There are 13 cadmium-doped crystals to choose from. We want one with a change in volume per atom of 1.06 %, give or take 0.10 %. Each candidate is calculated in turn with r2SCAN in VASP 6.6.1.

Earlier calculations supply one number per candidate: its distance to the site's neighbours. The table gives these numbers.

| candidate | crystal structure | defect | mean distance to neighbours (Å) |
|---|---|---|---|
| MgIn7 | Fm-3m | Cd-doped, cell of 32 atoms | 3.3216 |
| Cu2AgSn | P-6m2 | Cd-doped, cell of 32 atoms | 2.7162 |
| MgHfB4 | Pmmm | Cd-doped, cell of 24 atoms | 2.5680 |
| AlIn4Sb4As | R3m | Cd-doped, cell of 30 atoms | 2.7840 |
| ScInSi2O7 | C2 | Cd-doped, cell of 44 atoms | 2.3247 |
| ScN | zinc blende | Cd-doped, cell of 32 atoms | 2.2741 |
| LiAl2Rh | Heusler | Cd-doped, cell of 32 atoms | 2.6629 |
| Al2GaInSb4 | P222 | Cd-doped, cell of 32 atoms | 3.2025 |
| Ga5InP6 | P3m1 | Cd-doped, cell of 36 atoms | 2.5185 |
| MgHg3Te4 | I-42m | Cd-doped, cell of 32 atoms | 2.8398 |
| AlBN2 | Pmc2_1 | Cd-doped, cell of 32 atoms | 2.1058 |
| GaInTe2 | I4/mcm | Cd-doped, cell of 32 atoms | 2.8435 |
| GaAl3N4 | Pm | Cd-doped, cell of 32 atoms | 2.1900 |

A rule of thumb guides the next pick. In earlier results for cadmium-doped crystals, those with a larger distance to the site's neighbours mostly have a smaller change in volume per atom. We start with Cd-doped MgHg3Te4. The result is -0.06 %. To bring the value up, we need a smaller distance to the site's neighbours. Cd-doped Ga5InP6 has 2.5185 Å and gives 1.07 %. That matches the target of 1.06 %. The search ends here, after two runs.